Finding the strain along [001] under uniaxial stress that gives GaInAsP (Cm) a chosen minimum direct gap

Here the minimum direct gap of GaInAsP (Cm) should come out at 0.90 eV, within 0.01 eV. The unknown is the strain along [001] under uniaxial stress. We search for it with LAK runs in VASP. The geometries come from an earlier relaxation with r2SCAN. Only a fixed set of settings is allowed: 0, +1, +2 and +3 %.

A first calculation at +3 % gives 0.74 eV. Starting at an extreme setting gave a value that was too low. Only one direction is now open. The next run uses +2 % and returns 0.82 eV.

Fit a straight line to the last two points. It meets the target at about +1.0 %. So the next run is at +1 %, the nearest setting, and gives 0.90 eV. The result of 0.90 eV at +1 % is within tolerance. That took three runs in all.